Calculations with PBE in CP2K were run one candidate at a time to find which of 11 crystals of space group R-3m that contain silicon had a density of 4.088 g/cm³, within 0.200 g/cm³. Before the search, the mean atomic mass of every candidate was already known. The values are listed here.

```
candidate   mean atomic mass (u)
Ta2Nb2WSi5                 87.20
CoPtSi4                    61.06
TiNiSi4                    36.48
CoRu3Si8                   48.90
LaPd2Si                    94.96
CoRuSi2Ge2                 60.24
LaPt2Si                   139.29
NiCuSi4                    39.10
TiWSi2                     71.97
CoRuSi4                    45.39
SiSn                       73.40
```

The choice of the next candidate followed earlier results for crystals of space group R-3m that contain silicon, in which a higher mean atomic mass was mostly accompanied by a higher density.

1. The calculation for the first candidate, CoRuSi2Ge2, gave 6.614 g/cm³.
2. The result was above the target, and we moved to a lower mean atomic mass with TiNiSi4 (36.48 u), which gave 4.089 g/cm³.

With this result close enough to 4.088 g/cm³, the search among the crystals was complete.